We seek the strain along [1-100] under uniaxial stress at which Zr3NbC4 (R-3m) has a volume per atom of 12.561 Å³. A deviation of 0.010 Å³ is accepted. The volume per atom is calculated with PBE, using VASP. The choice of setting is limited. A run can be made at -1.2, 0, +1.2 and +2.4 % only.

A first calculation at +2.4 % yields 12.741 Å³.

The current value is too high. We recall that stretching a crystal usually gives it more volume. This points to 0 % as the next setting, and the calculation gives 12.565 Å³. This lies within the tolerance of the target, so the search ends.